## Pressure required for a given lattice parameter c in NaYAg5Ir5 (Cmm2)

For NaYAg5Ir5 (Cmm2), the pressure is varied until the lattice parameter c comes to 8.6531 Å within 0.0100 Å. Method: PBEsol, program: the unnamed code. No settings other than 0, 3, 6, 9 and 12 GPa can be run.

Run 1, at 0 GPa: 8.8366 Å. Because pressure usually shortens the lattice parameters, and the value obtained so far is too high, the search was moved to 6 GPa. This run gave 8.7063 Å. A straight line through the last two runs reaches the target at about 8.4 GPa. The nearest available setting, 9 GPa, gives 8.6568 Å. This is within the tolerance, and the search ends.

All runs are collected below in the order performed.

| pressure (GPa) | c (Å) |
|---|---|
| 0 | 8.8366 |
| 6 | 8.7063 |
| 9 | 8.6568 |